### Search over the biaxial strain in the (0001) plane for a specified effective electron mass in GaIn3Se2S2 (R3m)

At what biaxial strain in the (0001) plane does the effective electron mass of GaIn3Se2S2 (R3m) reach 0.133 mₑ, to within 0.004 mₑ? This is answered with a series of PBE+D3(BJ) calculations in VASP 6.6.1. Runs are possible at 0, +1, +2 and +3 % and at no other setting.

Starting at +2 % gives a value of 0.180 mₑ. The result exceeds the target. To establish the direction, a further run is made at +1 %, returning 0.146 mₑ. Since the value has moved towards the target but not reached it, 0 % is tried next, with a result of 0.135 mₑ. This lies within the tolerance, so the search ends.